Finding the pressure that gives Ti2TaAl6 (C222) the wanted lattice parameter c

Which pressure gives Ti2TaAl6 (C222) a lattice parameter c of 6.892 Å, within 0.010 Å? Calculations with r2SCAN in VASP settle this. We can run the calculations only at 0, 5, 10 and 20 GPa.

We begin with 10 GPa, which gives 6.837 Å. The current value is too low. Physics tells us that pressure usually shortens the lattice parameters. On that basis we pick 5 GPa next and get 6.898 Å. That is close enough to the target of 6.892 Å, and the search ends. Exactly 6.892 Å would come at about 5.49 GPa, by interpolation between the runs.